For SrF2 (fluorite), the aim was to find the biaxial strain in the (001) plane at which the minimum optical phonon frequency came to 214.94 cm⁻¹, to within 2.00 cm⁻¹. This was done by calculations with LDA, using GPAW 26.7.0. Only the settings -1.5, 0, +1.5 and +3 % were open to calculation.

At 0 %, the first calculation yielded 238.62 cm⁻¹.

The value was too high. Since one run alone did not indicate the direction, a second one followed at -1.5 %, giving 247.46 cm⁻¹.

By a linear estimate through the last two points, the target lay at about +4.0 %. At +3 %, the nearest setting that could be used, the result was 213.99 cm⁻¹.

This result met the target of 214.94 cm⁻¹ within the tolerance, which ended the search after three runs.